### Matching a given electron affinity among films with (11-20) faces

Which of 12 films with (11-20) faces has an electron affinity of 4.9 eV, within 0.1 eV? To answer this, the electron affinity is computed for each candidate in turn, with HSE06@PBE in GPAW. Structural relaxation preceded these calculations and was performed with PBEsol. The band gap of each candidate, known from earlier calculations, is listed in the following table.

```
candidate            crystal structure                    film  band gap (eV)
In2AsP(11-20)                     P3m1                   6.3 Å           1.68
Cd2TeSe(11-20)                     R3m                   8.9 Å           2.07
Zn5Si5C5S3O2(11-20)                  –   8 Å, O at the surface           1.40
MgSiN2(11-20)                     P3m1                  10.8 Å           2.99
MgZn3Se2S2(11-20)                 P3m1                   9.8 Å           3.31
BeSiP2(11-20)                      R3m                  10.8 Å           0.83
GeS(11-20)                         R3m                   3.8 Å           1.72
Li2NbBiO6(11-20)                   R-3                   5.2 Å           2.66
Li2In2SeS3(11-20)                    –  8 Å, Se at the surface           3.33
ZnSiCS(11-20)                        –   8 Å, S at the surface           1.63
Tl3AsSe3(11-20)                    R3m                  14.6 Å           1.34
Zn2TeS(11-20)                     P3m1                   4.0 Å           3.88
```

Previous results for films with (11-20) faces show band gap and electron affinity varying in opposite directions in most cases, those with a larger band gap having a smaller electron affinity. This was used to direct the search.

1. The first candidate is Zn2TeS(11-20), with a calculated electron affinity of 2.6 eV.
2. To raise the result, a candidate with a smaller band gap is selected: Tl3AsSe3(11-20) (1.34 eV), giving 3.6 eV.
3. The result lies below the target, so BeSiP2(11-20), whose band gap is smaller at 0.83 eV, is calculated next. It yields 4.9 eV.

This crystal is therefore the one sought.